### Search over share of Al replaced by Co for a chosen density of Al (fcc)

The aim was to find the share of Al replaced by Co at which the density of Al (fcc) reached 4.152 g/cm³, within 0.300 g/cm³. This was determined by calculations with optB88-vdW in SIESTA. Calculations could be carried out only at 0, 25, 50, 75 and 100 %.

The run at 50 % came first and gave 6.089 g/cm³.

Because the value was too high and the direction of change was not yet known, 100 % was tried next, with a result of 9.033 g/cm³.

A straight line through the last two runs reached the target at about 17 %. The nearest available setting, 25 %, gave 4.210 g/cm³.

The result lay within the tolerance around the target of 4.152 g/cm³, so no further run was made.